PBEsol calculations in VASP 6.6.1 are used to find, among 8 crystals of space group P6/mmm that contain nickel, one with a formation energy of -0.38 eV/atom. A result within 0.01 eV/atom counts as a match. Candidates are calculated one by one. Known values of mean atomic mass for the candidates:

| candidate | mean atomic mass (u) |
|---|---|
| BaHfAl6Ni4 | 59 |
| Ni3CuSn2 | 80 |
| YNi5 | 64 |
| CoNiSn2 | 89 |
| KIn9Ni2 | 99 |
| ScNi3B2 | 40 |
| LuNi5 | 78 |
| BaAl9Ni2 | 41 |

Earlier results for crystals of space group P6/mmm that contain nickel show that a higher mean atomic mass mostly goes with a higher formation energy. This guides the choice of candidates.

The first candidate is LuNi5. Its formation energy comes out at -0.32 eV/atom.

Too high. YNi5 is chosen next for its lower mean atomic mass of 64 u. The result is -0.32 eV/atom.

The result is above the target. The next candidate should have a lower mean atomic mass. BaHfAl6Ni4, at 59 u, gives -0.36 eV/atom.

This is too high. A crystal with a lower mean atomic mass is next: BaAl9Ni2, with 41 u. It gives -0.38 eV/atom.

That is close enough to -0.38 eV/atom. This crystal is the one looked for.